The question is which of 9 crystals of space group Pmmm has a density of states near the Fermi level of 0.14 states/eV per atom, within 0.03 states/eV per atom. I calculate the density of states near the Fermi level with RPBE in SIESTA, one candidate at a time. The mean nearest-neighbour distance of each candidate is known from earlier calculations and appears in the table below.

```
candidate  mean nearest-neighbour distance (Å)
AlInBi2                                 3.1181
NbCoIrRu                                2.7062
TaCoIrRu                                2.7075
Cd3CS                                   2.4039
Cd3SeC                                  2.4334
TiTaPtRu                                2.7632
ZrTaSi2                                 2.6789
ZrMoO4F2                                1.9426
ZrNbSi2                                 2.6858
```

Earlier results for crystals of space group Pmmm show that those with a larger mean nearest-neighbour distance mostly have a higher density of states near the Fermi level, and I use that to guide the choice.

For Cd3CS, the first candidate, the density of states near the Fermi level comes out at 0.07 states/eV per atom. The result falls short, so a crystal with a larger mean nearest-neighbour distance comes next. For Cd3SeC (2.4334 Å) I get 0.15 states/eV per atom. It falls within the tolerance, so this crystal is the one, found after two runs.